# Searching over the strain along [100] under uniaxial stress for a target density in BaSrTa2O6 (P4/mmm)

The task is to find the strain along [100] under uniaxial stress at which BaSrTa2O6 (P4/mmm) has a density of 8.27 g/cm³, within 0.01 g/cm³. The calculations are carried out with PBE in CP2K 2026.2. Calculations are possible at -1.6, -0.8, 0, +0.8 and +1.6 %, but not at any setting in between.

The first calculation is made at 0 % and gives 8.34 g/cm³. At this stage the value is too high. We know that stretching a crystal usually lowers its density, so we move to +0.8 % and obtain 8.31 g/cm³. A straight line through the last two runs reaches the target at about +1.87 %. The nearest available setting is +1.6 %, which gives 8.27 g/cm³. This is within the tolerance, so the search stops here.